The question in this part is which of 11 crystals of three elements has a bulk modulus of 84.5 GPa, within 5.0 GPa, where the bulk modulus is calculated for one candidate at a time with PET-OMat-S in UPET.

The volume per atom of each candidate is already known from earlier calculations and is listed in the table below.

```
candidate     structure  volume per atom (Å³)
GaInSe3        P6_3/mmc                 25.88
Mn2TeS              R3m                 26.37
ScNiSb     half-Heusler                 18.94
Fe3Co3Ni2          Pmmm                 11.18
CrWP2              P3m1                 13.55
FeNiO2            Fd-3m                 10.00
In2SeN             R-3m                 18.71
Si3Ge5Sn2            C2                 24.72
Hg5Te4Se           Imm2                 35.67
InAgSn             P3m1                 24.09
AlCo2Cu          P4/mmm                 11.44
```

Earlier results for crystals of three elements show that those with a larger volume per atom mostly have a lower bulk modulus, and this trend was used to guide the choice of candidates.

1. The first candidate is Mn2TeS, whose bulk modulus comes out as 26.5 GPa.
2. This is too low, so the next candidate should have a smaller volume per atom: In2SeN, with a volume per atom of 18.71 Å³, which gives 86.7 GPa.

Since this result lies within the tolerance, this crystal is the one being looked for, and the search was complete after two runs.